At which pressure does the lattice parameter b of Ta2MoO8 (Cmm2) come to 20.6276 Å, within 0.0200 Å? I answered this with calculations using PET-OMat-S in UPET 0.3.1. Only 0, 5, 10 and 15 GPa can be used as settings.

At 0 GPa, the first calculation yields 20.7860 Å. The value so far is too high. Since pressure usually shortens the lattice parameters, I moved to 5 GPa, which gave 20.6235 Å. This is within the tolerance of the target, so I stopped the search here. An interpolation between the runs places exactly 20.6276 Å at about 4.87 GPa.